**A wanted density of states near the Fermi level sought among crystals of space group P4mm that contain platinum**

The search concerns 14 crystals of space group P4mm that contain platinum, of which one with a density of states near the Fermi level of 0.46 states/eV per atom (within 0.03 states/eV per atom) is wanted. Each density of states near the Fermi level is calculated separately with PBEsol in the unnamed plane-wave code.

Known values of the mean atomic mass are given for all candidates in the following table.

```
candidate,mean atomic mass (u)
Fe5Co2Ni2Pt,71.0
CoCuPtRu,104.7
PtRhRu2,125.0
NbPtIrRu,145.3
Al3CuPtRh,73.7
Al3CoNiPt,65.6
CuPtIrRu,138.0
CoPtIrRu,136.8
TaAlCoPt,115.5
Al3CoPtIr,87.9
Cu2AgPt,107.5
PtRhIr2,170.6
Al3PtRhRu,80.0
PtRhMo2,122.5
```

The choice is guided by earlier results for crystals of space group P4mm that contain platinum, in which those with a higher mean atomic mass mostly have a higher density of states near the Fermi level.

1. CuPtIrRu is calculated first and yields 0.70 states/eV per atom.
2. This is too high, so a crystal with a lower mean atomic mass is taken next: TaAlCoPt, with 115.5 u. It gives 0.56 states/eV per atom.
3. Linear estimation from the last two results gives a mean atomic mass of about 99.4 u. The nearest remaining candidate, CoCuPtRu (104.7 u), is calculated and gives 0.88 states/eV per atom.
4. For CoCuPtRu, the value departs from the target against expectation. Evidently more than the mean atomic mass matters, and further candidates are calculated. Since the target has been exceeded, Al3CoNiPt is chosen for its lower mean atomic mass of 65.6 u, and it gives 0.48 states/eV per atom.

This crystal matches the target of 0.46 states/eV per atom, and the search is stopped.